**Poisson's ratio of Co4Rh (Immm) as a function of share of Co replaced by Ni**

Which share of Co replaced by Ni gives Co4Rh (Immm) a Poisson's ratio of 0.3072, within 0.0010? Runs with MACE-MPA-0 in MACE settle it. Runs are possible only at the following settings: 25, 50, 75 and 100 %.

The first run, at 50 %, gives 0.2883. This falls short of the target. To find the direction, a second run is made at 25 %. The result is 0.2833. That step made things worse. At 75 %, on the opposite side, the result is 0.2956. Right direction, too short a step. The next run goes on to 100 % and gives 0.3072. Close enough to the target. Search finished after four runs.